CdTe (zinc blende): finding the right share of Te replaced by Se for a target longitudinal speed of sound

This search looks for the share of Te replaced by Se that brings the longitudinal speed of sound of CdTe (zinc blende) to 3.46 km/s (tolerance 0.02 km/s). Calculations use PBEsol in VASP 6.6.1. The available settings are limited to 0, 25, 50, 75 and 100 %, and the answer must be sought among these.

Starting point 100 %, result 3.61 km/s.

Since the first run already used an extreme setting and its value was too high, the search can only move one way. 75 % is next and gives 3.47 km/s.

That matches 3.46 km/s within the tolerance. Search finished.